Which of 14 tantalum-doped crystals has a substitution energy of 2.1 eV, to within 0.2 eV? Candidates are calculated one after another with PBE in VASP. Earlier calculations provide the change in volume per atom for every candidate, as given in the following table.

| candidate | crystal structure | defect | change in volume (%) |
|---|---|---|---|
| SiGe2Sn | P3m1 | Ta-doped, cell of 36 atoms | −0.90 |
| KNbO3 | R3m | Ta-doped, cell of 35 atoms | −0.35 |
| ZrTi2N3 | P-3m1 | Ta-doped, cell of 24 atoms | −1.08 |
| NbAs | WC type | Ta-doped, cell of 36 atoms | −0.02 |
| Hf2S | P6_3/mmc | Ta-doped, cell of 24 atoms | −1.06 |
| ZrHf3N4 | P4/mmm | Ta-doped, cell of 32 atoms | −0.79 |
| ZrHf3O8 | P-4m2 | Ta-doped, cell of 48 atoms | −0.28 |
| Ba3SrNb2O9 | P-3m1 | Ta-doped, cell of 30 atoms | −0.12 |
| Ba2MgWO6 | Fm-3m | Ta-doped, cell of 40 atoms | 0.84 |
| La2Bi | I4/mmm | Ta-doped, cell of 30 atoms | −2.83 |
| Ba2SrTi3O9 | Cm | Ta-doped, cell of 30 atoms | −0.22 |
| Cr2MoSi6 | C222 | Ta-doped, cell of 36 atoms | 0.88 |
| MoSi2 | P6_222 | Ta-doped, cell of 27 atoms | 0.92 |
| WSi2 | I4/mmm | Ta-doped, cell of 27 atoms | 0.80 |

In earlier results for tantalum-doped crystals, those with a larger change in volume per atom have, for the most part, a lower substitution energy. The selection of candidates takes this into account.

The first candidate is Ta-doped WSi2, whose substitution energy comes out as −0.2 eV. With the value too low, Ta-doped SiGe2Sn is chosen next for its smaller change in volume per atom of −0.90 %. The calculation returns 2.2 eV. With this result inside the tolerance, the crystal sought has been found after two runs.